## Sr2MoO4 (I4/mmm): lattice parameter c against pressure

The goal is a lattice parameter c of 12.7145 Å for Sr2MoO4 (I4/mmm), within 0.0100 Å. The setting varied is the pressure. Calculations use PET-OMAD-S in UPET 0.3.1. Runs are possible only at the following settings: 0, 2, 4 and 8 GPa.

The search starts at 0 GPa. The result is 12.7822 Å. The value so far is too high. Since pressure usually shortens the lattice parameters, the next setting is taken from the side this points to. That setting is 2 GPa. It gives 12.7165 Å. The result is close enough to the target. The search finishes after two runs.